A wanted density of states near the Fermi level among crystals that contain tantalum

Which of 15 crystals that contain tantalum has a density of states near the Fermi level of 0.54 states/eV per atom, within 0.01 states/eV per atom? The density of states near the Fermi level is calculated with optB88-vdW in CP2K, one candidate at a time. All structures used here come from an earlier relaxation with PBE+D3(BJ). The table below gives the known mean atomic mass of each candidate.

| candidate | mean atomic mass (u) |
|---|---|
| TaWS4 (P-6m2) | 82.17 |
| TaPtSe4 (P2/m) | 115.32 |
| Ta3TeS5 (Cm) | 92.31 |
| ZrHfTaSe6 (Cm) | 102.72 |
| Ta2WS6 (Cm) | 82.01 |
| ZrHfTaS6 (Cm) | 71.45 |
| TaSe2 (CdI2 type) | 112.96 |
| TaMo2SeS5 (Cm) | 68.01 |
| TaPtS4 (P2/m) | 84.05 |
| TaWSe3S (P3m1) | 105.63 |
| TaPtTe4 (P2/m) | 147.74 |
| TaMoSe4 (Cm) | 98.80 |
| TaSe2 (P6_3/mmc) | 112.96 |
| LiTa2S4 (P-3m1) | 71.01 |
| TaMoSe4 (P-6m2) | 98.80 |

Earlier results for crystals that contain tantalum show that those with a higher mean atomic mass mostly have a higher density of states near the Fermi level. This guides the choice of the next candidate.

1. First calculated: TaPtS4, giving 0.56 states/eV per atom.
2. Above the target. Next is Ta2WS6, with a mean atomic mass of 82.01 u, which is lower. The calculation gives 0.54 states/eV per atom.

This crystal is the one that was looked for, so the search stops here.